For Ti2NbCN2 (P-3m1), we want the biaxial strain in the (0001) plane that gives a density of 6.74 g/cm³ within 0.02 g/cm³. Calculations with PBEsol in VASP 6.6.1 settle this. Only the settings -4.5, -3, -1.5 and 0 % are available for runs.

Our first run is at 0 %. It yields 6.39 g/cm³. The current result is too low. We know that stretching a crystal usually lowers its density, so we move to -3 %, and the value there is 6.61 g/cm³. A straight line through the last two runs reaches the target at about -4.8 %. The nearest available setting is -4.5 %, which gives 6.73 g/cm³. That is close enough to the target of 6.74 g/cm³, and the search stops.